### Biaxial strain in the (001) plane required for a given density in KCr2FeO8 (C2/m)

For KCr2FeO8 (C2/m), the biaxial strain in the (001) plane is varied until the density comes to 2.75 g/cm³ within 0.01 g/cm³. Method: PBE, program: VASP 6.6.1. Only the settings -2, -1, 0, +1 and +2 % are available for calculation.

The first run is made at +1 %. Result: 2.78 g/cm³. Result so far: too high. It is known that stretching a crystal usually lowers its density. Accordingly, +2 % was run next and gave 2.75 g/cm³. This is within the tolerance, and the search ends.